The change in volume per atom of ZnTe (zinc blende) should come to -1.021 %, give or take 0.100 %. We vary the pressure and compute the change in volume per atom with PBEsol in CP2K. Calculations exist for 0.5, 1, 1.5 and 2 GPa and for no other settings.

At 2 GPa, the first run gives -3.604 %. The first run used an end setting and gave a value that was too low. Only settings on one side remain. The next is 1.5 GPa, which gives -2.770 %. A straight line through the last two points gives about 0.45 GPa. The nearest available setting is 0.5 GPa. It yields -0.968 %. The value is close enough. The search ends after three runs.